**How the pressure can be chosen to give Hf2TiO6 (Immm) a set band gap**

We now ask at which pressure the band gap of Hf2TiO6 (Immm) reaches 4.357 eV, to within 0.005 eV, and we answer this with calculations using r2SCAN0 in the unnamed plane-wave code. Before these calculations were made, the crystal structures had been relaxed with a different method, PBEsol. We should keep in mind that runs are possible only at 0, 2, 4 and 8 GPa.

The search opens with a run at 0 GPa, which gives 4.303 eV.

A value that is too low at an end of the range tells us which way to go, since settings exist on one side only. The next step is 2 GPa, and this run gives 4.330 eV.

By a linear estimate from the last two runs, the target should lie at about 4.0 GPa. The run at 4 GPa, the nearest setting available, gives 4.356 eV.

The run at 4 GPa gives 4.356 eV, which meets the target, so we stop here after three runs.

The table below collects all of the runs just described, listed in the order in which they were carried out.

```
pressure (GPa)  band gap (eV)
0                       4.303
2                       4.330
4                       4.356
```